# Finding the biaxial strain in the (100) plane that gives FeMoAs2 (Pmn2_1) a target mean nearest-neighbour distance

The aim is to find the biaxial strain in the (100) plane at which FeMoAs2 (Pmn2_1) has a mean nearest-neighbour distance of 2.439 Å (tolerance 0.001 Å). Calculations were run with PBE in the unnamed plane-wave code. The available settings are limited to -4.5, -3, -1.5 and 0 %.

Starting at 0 %, the value obtained is 2.465 Å. It is known that stretching a crystal usually moves its atoms apart. As the value at this point was too high, -3 % was chosen next and returned 2.446 Å. From a linear estimate the target should lie at roughly -4.1 %. The run is made at -4.5 %, the closest available setting, and returns 2.439 Å. That lies close enough to 2.439 Å, and the search stops after three runs.